**Matching a chosen density within a set of crystals of space group P1**

Goal of this workflow: among 11 crystals of space group P1, find one whose density is within 0.200 g/cm³ of 5.182 g/cm³. The candidates are calculated one at a time in VASP at the r2SCAN level.

To guide the choice, here is the known mean atomic mass of each candidate.

| candidate | mean atomic mass (u) |
|---|---|
| SiGeO4 | 27 |
| Zn2Sn2SbAsP2 | 78 |
| ZnCd3Si2Ge2O12 | 40 |
| Mg7Zn2CdSe4S6 | 46 |
| Al3GaTe2Se2S2 | 63 |
| Li4Al3GaO8 | 19 |
| ZnAg2HgAs2S6 | 69 |
| RbK3Sn2I12 | 109 |
| Cu2Au3Sn | 139 |
| SiGeSnO6 | 35 |
| Al5Ga3In4As6P6 | 60 |

In earlier results for crystals of space group P1, the density was mostly higher where the mean atomic mass was higher. We use that to pick the next candidate. For Al3GaTe2Se2S2, the first candidate, we get 3.817 g/cm³. Since we fell short, the next choice is Zn2Sn2SbAsP2, with a higher mean atomic mass of 78 u. Its result is 5.147 g/cm³. The result lies within the tolerance, which makes this crystal the answer.